Problem: which of the 15 crystals of four elements has a maximum atomic spin moment of 3.765 μB, to within 0.100 μB? The maximum atomic spin moment is calculated with PBE in CP2K, one candidate at a time. The crystal structures had previously been relaxed with PBEsol.

For reference, earlier calculations provide the density of states near the Fermi level of every candidate:

| candidate | DOS within 0.2 eV of the Fermi level (states/eV per atom) |
|---|---|
| La2MnNiS6 (Fm-3m) | 0.340 |
| SrCoCO2 (P4/mmm) | 0.713 |
| CoCuPtRu (P4mm) | 0.905 |
| HfRuPb2O6 (I4/m) | 0.286 |
| Sr2ZrRuO6 (Amm2) | 0.470 |
| CaHfFe2O6 (R32) | 0.454 |
| ZnCu2SnO4 (P-3m1) | 0.621 |
| Sr2NbRuO6 (C2/m) | 0.315 |
| Ba2TaFeO6 (P4/mmm) | 0.216 |
| CaFePb2O4 (Pmmm) | 0.246 |
| Mn2NClF2 (Pmmm) | 0.469 |
| TaFePb2O6 (P4/mmm) | 0.241 |
| CrIn2FeCu4 (R-3m) | 1.800 |
| Ti4MoAs4C (P3m1) | 0.932 |
| CrInFeCu (P4mm) | 1.738 |

Among crystals of four elements, a higher density of states near the Fermi level has mostly gone with a smaller maximum atomic spin moment in earlier results, and we use this to choose.

Candidate 1 is CaHfFe2O6, with a maximum atomic spin moment of 2.724 μB. Too low, so Ba2TaFeO6 is tried next, with its lower density of states near the Fermi level of 0.216 states/eV per atom. Result: 3.761 μB. We have found the crystal matching 3.765 μB, after two runs.